Which of the crystals of three elements reaches a given effective hole mass

Among 14 crystals of three elements, the search looks for one with an effective hole mass of 1.8 mₑ (within 0.1 mₑ). Each candidate is calculated separately with r2SCAN+rVV10 in VASP. All crystal structures in this set come from an earlier relaxation with PBEsol.

Earlier calculations give the minimum direct gap for every candidate, as shown in the following table.

| candidate | structure | minimum direct gap (eV) |
|---|---|---|
| Cd5Se2S3 | R3m | 1.07 |
| TiSi3O8 | Immm | 2.23 |
| Au2GeS3 | Cc | 0.37 |
| GaInO3 | P6_3/mmc | 2.37 |
| AlGa5As6 | P3m1 | 1.03 |
| Cu2GeS3 | Cc | 0.41 |
| YNbO4 | C2/c | 4.21 |
| MgGeP2 | I-42d | 1.64 |
| Rb3Ca2Cl7 | I4/mmm | 5.78 |
| AlGa5N6 | P3m1 | 2.55 |
| HfGeO4 | I-4m2 | 3.90 |
| KAsS2 | R-3m | 1.95 |
| NbGaO4 | I-4m2 | 2.50 |
| YGaN2 | R-3m | 2.47 |

Within crystals of three elements, previous results show a link between the two properties: a larger minimum direct gap mostly means a larger effective hole mass. The next candidate is chosen with this in mind.

The search begins with KAsS2, which gives 1.1 mₑ. The last result is too low, so a crystal with a larger minimum direct gap is next: AlGa5N6, whose minimum direct gap is 2.55 eV. It gives 0.5 mₑ. The result for AlGa5N6 moved away from the target, against the rule of thumb. So the minimum direct gap is not all that counts, and the search continues. To bring the result up, the search picks a crystal with a larger minimum direct gap: YNbO4 (4.21 eV). It gives 1.8 mₑ. With 1.8 mₑ, YNbO4 reaches the target of 1.8 mₑ after three runs.